Here we search for the pressure that gives TaAlO4 (P-4m2) a minimum direct gap of 3.46 eV, within 0.01 eV, using r2SCAN in VASP. Before these calculations, the structures had been relaxed with a different method, PBE. The choice is limited to 0, 4, 8, 12 and 16 GPa, the only settings at which runs can be made.

We start at 0 GPa and get 3.41 eV.

The first result, taken at an end of the range, was too low. That leaves settings on one side only, so we go on with 4 GPa, which yields 3.46 eV. That is close enough to 3.46 eV, so we stop.